Crystals of space group R-3 screened for Young's modulus

The target is a Young's modulus of 44.13 GPa, within 9.00 GPa. The candidates are 15 crystals of space group R-3. They are calculated one after the other with PBE in the unnamed plane-wave code. The volume per atom of every candidate has been calculated before. These values appear in the table.

```
candidate	volume per atom (Å³)
NaNbO3	13.3
Li2TaVO6	10.1
MnPtF6	14.6
MnCoO3	9.6
Al2O3	9.2
MgMnO3	9.9
Sc4Ti3O12	10.9
PdPtF6	14.4
Li2NbBiO6	11.6
KSbO3	16.1
Al3InO6	9.8
Li2TaNbO6	10.9
Ga2O3	10.6
GaInSe3	24.5
NaTaO3	13.3
```

Earlier work on crystals of space group R-3 links volume per atom to Young's modulus. A larger volume per atom mostly comes with a lower Young's modulus. The choice of candidates follows this.

1. First comes NaNbO3. The calculated Young's modulus is 97.47 GPa.
2. This is too high. The next candidate should have a larger volume per atom. KSbO3, at 16.1 Å³, gives 80.61 GPa.
3. The result is above the target, so we pick a crystal with a larger volume per atom. This is GaInSe3, with 24.5 Å³. It yields 43.40 GPa.

This is within the tolerance. The search is complete.